Among 13 crystals of four elements, we look for one with a volume per atom of 22.715 Å³, to within 0.500 Å³. Calculations use PET-OMat-S in UPET, one candidate per run. The mean atomic mass of each candidate is already known and listed below:

| candidate | structure | mean atomic mass (u) |
|---|---|---|
| Ni4CuAgSn2 | P4/mmm | 80.45 |
| Ag2Bi2SeS3 | R-3m | 101.11 |
| Sr2CrAgO4 | P4/mmm | 49.89 |
| NaCu4Se3S | P3m1 | 60.68 |
| MnFe3Co2Ni2 | Fmmm | 57.22 |
| ZnAl3FeNi3 | P4mm | 47.28 |
| Sc2Al3InN6 | C2/m | 30.81 |
| Li2NbBiO6 | R3 | 41.18 |
| Hf2VAlO8 | I-4 | 46.91 |
| Sc2Al2InN5 | Immm | 32.87 |
| Ba2ScTaS6 | R-3 | 69.29 |
| Mn3CrCo4Ge4 | C2/m | 61.92 |
| In5AsP3N | Cc | 75.60 |

Earlier results for crystals of four elements show that those with a higher mean atomic mass mostly have a larger volume per atom. We use this to guide the choice.

The calculation for Li2NbBiO6, our first candidate, gives a volume per atom of 11.572 Å³.

The result is below the target, which points to a crystal with a higher mean atomic mass. For Ni4CuAgSn2, with a mean atomic mass of 80.45 u, the value obtained is 14.016 Å³.

That's too low, so next is a crystal with a higher mean atomic mass: Ag2Bi2SeS3, at 101.11 u. It gives 23.323 Å³.

The search comes up empty this time. Every result so far, together with the rule we followed, points to a mean atomic mass between 80.45 u and 101.11 u for the wanted crystal. Yet no untried candidate has a value in that window. Ag2Bi2SeS3 came closest, with 23.323 Å³.